The question is which strain along [001] under uniaxial stress gives ZrTiSiGe (Pmmm) a volume per atom of 17.292 Å³, within 0.010 Å³. It is answered by calculations with PET-MAD-S 1.6, carried out in UPET. Calculations are available only at the following settings: 0, +1, +2 and +3 %.

The search begins at 0 %, which gives 17.008 Å³. As the result to date is too low, and because stretching a crystal usually gives it more volume, the search moves to +2 %. This gives 17.200 Å³.

Drawing a straight line through the last two results gives about +3.0 % for the target. The run is made at +3 %, the nearest available setting, and yields 17.297 Å³. That is close enough to 17.292 Å³, and no further runs are made. In total three runs were needed.